Task: among 10 crystals of space group P4/mmm, identify one whose maximum atomic spin moment is 3.885 μB to within 0.090 μB. The maximum atomic spin moment is obtained with HSE06 calculations in the unnamed plane-wave code, one crystal at a time. The crystal structures had previously been relaxed with PBEsol. The candidates and their densities of states near the Fermi level, as found in earlier calculations, are given in the table.

\begin{tabular}{lr}
\hline
candidate & DOS within 0.2 eV of the Fermi level (states/eV per atom) \\
\hline
Gd4BiSbS4 & 0.39 \\
MnAl & 0.48 \\
Sc2AlCo & 0.35 \\
FeNiPd2 & 0.48 \\
CrPt & 0.59 \\
Sc2InCo & 0.33 \\
Mn4Co3Ni & 0.50 \\
Mn4Co3Pd & 0.55 \\
Mn4Co3Pt & 0.54 \\
Sc2GaCo & 0.33 \\
\hline
\end{tabular}

We are guided by earlier results for crystals of space group P4/mmm: where the density of states near the Fermi level is higher, the maximum atomic spin moment is mostly larger as well.

The calculation for Sc2AlCo, taken first, gives 1.678 μB.

Below target, so the next candidate has a higher density of states near the Fermi level. This is FeNiPd2, at 0.48 states/eV per atom, giving 3.701 μB.

The result is too low, so a crystal with a higher density of states near the Fermi level comes next: Mn4Co3Ni, with a density of states near the Fermi level of 0.50 states/eV per atom. It gives 3.656 μB.

Mn4Co3Ni does not follow the rule of thumb: its result lies further from the target. Other factors besides the density of states near the Fermi level matter, and we continue. Since the value falls short of the target, we choose a higher density of states near the Fermi level: Mn4Co3Pt (0.54 states/eV per atom), which gives 3.815 μB.

This crystal therefore meets the requirement, which ends the search.